Among 13 crystals of three elements, we look for one with a minimum direct gap of 4.7 eV, within 0.1 eV. The minimum direct gap is calculated with HSE06@PBE in GPAW 26.7.0 for one candidate after another. Before these calculations, the structures were relaxed with a different method, PBEsol. We start from the mean atomic mass of the candidates, known in advance and given in the following table.

| candidate | structure | mean atomic mass (u) |
|---|---|---|
| ZrGeO4 | Cmmm | 37.98 |
| Ga2InAs3 | C222_1 | 79.84 |
| Ga2InP3 | C222_1 | 57.86 |
| AgAsO2 | C2 | 53.70 |
| AgAsO2 | C2/m | 53.70 |
| AlBiO3 | P6_3/mmc | 56.79 |
| HfNF | half-Heusler | 70.50 |
| La2AsN | P3m1 | 91.69 |
| Zr3SiO8 | P2/m | 35.81 |
| Cs2HF | R-3m | 71.46 |
| CdZnS2 | P-6m2 | 60.48 |
| SiCO4 | C222_1 | 17.35 |
| Na4I2O | I4/mmm | 51.68 |

To choose the next candidate, we use a trend seen in earlier results for crystals of three elements: where the mean atomic mass is higher, the minimum direct gap is mostly smaller. The first candidate is AlBiO3, and its minimum direct gap comes out as 2.8 eV. The value lies below the target. Moving to a lower mean atomic mass, we calculate ZrGeO4, whose mean atomic mass is 37.98 u, and get 3.2 eV. This is too low, so we turn to a crystal with a lower mean atomic mass: SiCO4, whose mean atomic mass is 17.35 u. It gives 8.6 eV. The last two results, joined by a straight line, reach the target at a mean atomic mass of roughly 32.25 u. Zr3SiO8, with 35.81 u, is the nearest candidate left, and its result is 4.7 eV. This is the crystal we were looking for, and the search ends here after four runs.